**The volume per atom of LuS (rock salt) as a function of the share of S replaced by Se**

Our aim is a volume per atom of 19.99 Å³ for LuS (rock salt), within 0.10 Å³, by choosing the share of S replaced by Se. We find the right setting through r2SCAN calculations done with the unnamed plane-wave code. We are restricted here to a fixed set of settings, namely 0, 25, 50, 75 and 100 %.

A first run at 100 % gives a value of 22.02 Å³. Too high at the first, end-of-range setting. That leaves settings on one side only. The next, 75 %, gives 21.35 Å³. Fitting a straight line to the last two points, we expect the target at roughly 24 %. The closest available choice, 25 %, yields 19.97 Å³. That lies close enough to the target of 19.99 Å³, and the search is complete after three runs.